For CdO (zinc blende), where does the density hit 5.335 g/cm³, to within 0.200 g/cm³, as we vary the share of Cd replaced by Mg? We find out with MACE-MPA-0+D3(BJ) in MACE. Now, runs can be done at 0, 25, 50, 75 and 100 %, but not at any other setting.

The first run is at 75 %, and it comes out at 4.003 g/cm³.

We're too low, and we need a second point to see the trend, so we run at 25 %. The result is 5.778 g/cm³.

The results at 25 % and 75 % bracket the target. Running at 50 %, between the two, gives 4.972 g/cm³.

No available setting reaches the target. Between 25 % and 50 %, which are neighbours, the results straddle 5.335 g/cm³ without either landing within the tolerance. The closer result belongs to 50 %, at 4.972 g/cm³, and if we draw a straight line between the two points, the target falls at about 39 %.

If you want the whole sequence at a glance, every run so far is in the table below, in the order it was made.

```
share replaced (%)  density (g/cm³)
75                            4.003
25                            5.778
50                            4.972
```